For W4Si3Ge5 (Imm2), the pressure is sought at which the lattice parameter c equals 7.988 Å within 0.008 Å. The search uses PBEsol as implemented in the unnamed plane-wave code. The available runs are restricted to 0, 5, 10 and 15 GPa.

The search begins at 0 GPa, where the value is 8.045 Å. The value so far is too high. Since pressure usually shortens the lattice parameters, the next setting lies on the side this indicates, and 5 GPa gives 7.988 Å. That lies within tolerance of the target of 7.988 Å, and the search stops after two runs.